## Finding the pressure that gives Ti3WSi4 (Pmm2) the lattice parameter a we want

You wanted to know at which pressure Ti3WSi4 (Pmm2) has a lattice parameter a of 2.96 Å, to within 0.01 Å. I ran PET-OMat-S in UPET 0.3.1 at several settings to find out. Only 0, 2, 4, 6 and 8 GPa are available as settings for these runs.

First I tried 0 GPa and got 2.98 Å.

With the current value too high, and given that pressure usually shortens the lattice parameters, the sensible next step was 2 GPa. It produced 2.96 Å. This lands close enough to the target of 2.96 Å, and the search ended after two runs.